### Screening crystals that contain phosphorus for a given mean nearest-neighbour distance

This section searches 13 crystals that contain phosphorus for a mean nearest-neighbour distance of 2.3262 Å within 0.0300 Å, calculating one candidate after another with LDA in GPAW.

For every candidate the mean atomic mass is available in advance:

\begin{tabular}{lrr}
\hline
candidate & structure & mean atomic mass (u) \\
\hline
Al3BP2N2 & P-4m2 & 23 \\
SrAgP & P6\_3/mmc & 75 \\
Ba2PI & R-3m & 108 \\
ZrPI & P3m1 & 83 \\
BaAuP & P6\_3/mmc & 122 \\
In2AsP & P-4m2 & 84 \\
ZnGeP2 & I-42d & 50 \\
BaZn2P2 & P-3m1 & 66 \\
B4PN3 & Cm & 15 \\
TaNbP2 & P3m1 & 84 \\
Al2GaAs2P & Imm2 & 51 \\
Al2GaBi2P & Imm2 & 95 \\
Y2PS & P4/mmm & 60 \\
\hline
\end{tabular}

The choice is guided by earlier results for crystals that contain phosphorus, in which a higher mean atomic mass was mostly accompanied by a larger mean nearest-neighbour distance. Run 1: Ba2PI, 3.2570 Å. The value is above the target, which calls for a lower mean atomic mass. Al3BP2N2, at 23 u, gives 1.9421 Å. From a straight line through the two latest results, the mean atomic mass sought is about 48 u, so ZnGeP2, whose mean atomic mass of 50 u is nearest among those remaining, is calculated next. It gives 2.3181 Å. This is the crystal sought. The search is complete after three runs.